For Be2C (antifluorite), we look for the pressure at which the change in volume per atom comes to −6.28 %, allowing a deviation of 0.30 %. Each run uses r2SCAN in VASP. Calculations are available only at the following settings: 5, 10, 15 and 20 GPa.

The first run, at 5 GPa, gives −2.33 %.

Our first choice was an extreme setting, and it produced a value that is too high. Only one side of the range is left to search. Running 10 GPa gives −4.43 %.

From a linear estimate based on the last two results, the target lies near 14.4 GPa. At 15 GPa, the closest setting, the result is −6.35 %.

Here the result meets the target within the tolerance, and the search is complete after three runs.